**Locating a crystal of a given formation energy among crystals that contain indium**

Which of 12 crystals that contain indium reaches a formation energy of -1.1199 eV/atom within 0.0500 eV/atom? We answer this by calculating each candidate in turn with LDA in CP2K.

The table below lists the mean nearest-neighbour distance of every candidate from earlier calculations.

```
candidate	structure	mean nearest-neighbour distance (Å)
In2BiSb3	P-6m2	3.110
AlInBiAs	R3m	2.552
InAgSe2	I-42d	2.585
In4SbAsN2	P3m1	2.326
Sc2GaInO6	R3	2.006
AlGa2InP4	P-42m	2.374
InCuBi	I4mm	2.835
Ga4InSbAs4	R3m	2.470
YInN2	R-3m	2.357
AlGa2InSb3P	P1	2.519
Ga3InAsN3	P3m1	2.032
AlInPI	P4mm	2.739
```

The search draws on earlier results for crystals that contain indium, in which the formation energy is mostly higher where the mean nearest-neighbour distance is larger.

AlInPI comes first and gives -0.1381 eV/atom.

The result exceeds the target. We therefore pick YInN2, whose mean nearest-neighbour distance is smaller at 2.357 Å, and obtain -1.1137 eV/atom.

With this result the search finds its crystal and stops after two runs.